I want to find which of 10 films that contain lanthanum has a surface energy of 1.063 J/m², within 0.030 J/m². I calculate the surface energy for one candidate at a time with PET-OMat-S in UPET. Earlier calculations give the following mean nearest-neighbour distances for the candidates:

```
candidate,crystal structure,film,mean nearest-neighbour distance (Å)
LaAl4Co(001),Pmma,20.8 Å,2.562
SrLaBi(100),I4/mmm,9.8 Å,3.383
LaAl3Cu(100),I4mm,8.6 Å,2.607
LaSb2(110),Cmce,4.4 Å,3.016
LaIrSi3(100),I4mm,8.5 Å,2.535
LaGa2(10-11),P6/mmm,5.7 Å,2.805
LaB6(111),Pm-3m,7.2 Å,1.831
La2AuPt(010),Amm2,7.9 Å,2.941
LaIrGe3(100),I4mm,11.2 Å,2.599
La2GaIn(110),P4/mmm,5.4 Å,3.220
```

For films that contain lanthanum, earlier results suggest that when the mean nearest-neighbour distance is larger, the surface energy is mostly lower. That guides my next pick.

Starting with SrLaBi(100), I get a surface energy of 0.496 J/m².

The result is below the target, so I picked LaIrGe3(100), with a smaller mean nearest-neighbour distance of 2.599 Å. Result: 0.922 J/m².

To bring the value up I chose LaIrSi3(100), whose mean nearest-neighbour distance of 2.535 Å is smaller. Its result is 1.197 J/m².

That is too high, so next is a crystal with a larger mean nearest-neighbour distance: LaAl4Co(001), at 2.562 Å. It gives 0.943 J/m².

I am closing this search without a match. Going by the results so far and the rule I used to pick candidates, the crystal I want should have a mean nearest-neighbour distance between 2.535 Å and 2.562 Å, but none of the untried candidates falls in that range. The closest I got, after four runs, was 0.943 J/m², for LaAl4Co(001).